Which of 10 crystals that contain cobalt has a maximum zone-centre phonon frequency without LO shift of 297.2 cm⁻¹, within 2.0 cm⁻¹? The maximum zone-centre phonon frequency without LO shift is calculated with EAM in LAMMPS, one candidate at a time. Earlier calculations provide the mean nearest-neighbour distance for all candidates, as shown here.

```
candidate  structure  mean nearest-neighbour distance (Å)
Co2CuAg         P4mm                                2.540
Co3Cu4Pt        P3m1                                2.514
CoCuAg          Imm2                                2.611
Co3Ni3Pd4         Cm                                2.538
FeCoPt2         R-3m                                2.612
CoCu2Pt2         R3m                                2.574
Ta3AlCo8        C2/m                                2.556
Fe2CoNi         Cmmm                                2.514
FeCoPd2       P4/mmm                                2.645
CoCu            R-3m                                2.523
```

Earlier results for crystals that contain cobalt show that those with a larger mean nearest-neighbour distance mostly have a lower maximum zone-centre phonon frequency without LO shift. This trend guides the choice of candidates, and it applies only to crystals that contain cobalt.

1. The first candidate is CoCu2Pt2, with a maximum zone-centre phonon frequency without LO shift of 267.2 cm⁻¹.
2. This is too low, so a crystal with a smaller mean nearest-neighbour distance is next: Co2CuAg, with 2.540 Å. It gives 271.2 cm⁻¹.
3. The next candidate, Co3Cu4Pt, has a smaller mean nearest-neighbour distance of 2.514 Å and gives 298.5 cm⁻¹.

With this result the crystal meets the target of 297.2 cm⁻¹, after three runs in all.